## On the pressure required for a given band gap of GeBi2Te4 (R-3m)

This problem asks for the pressure that brings the band gap of GeBi2Te4 (R-3m) to 0.37 eV, within 0.01 eV. Each run is a rev-vdW-DF2 calculation in Quantum ESPRESSO 7.5. Calculations can be carried out only at the following settings: 0, 1.5, 3 and 4.5 GPa.

At 0 GPa, the first calculation yields 0.51 eV.
The first run, at the extreme setting, gave a value that was too high, which leaves only one direction open. The run at 3 GPa comes next and yields 0.37 eV.
The result agrees with the target of 0.37 eV within the tolerance, so the search is complete after two runs.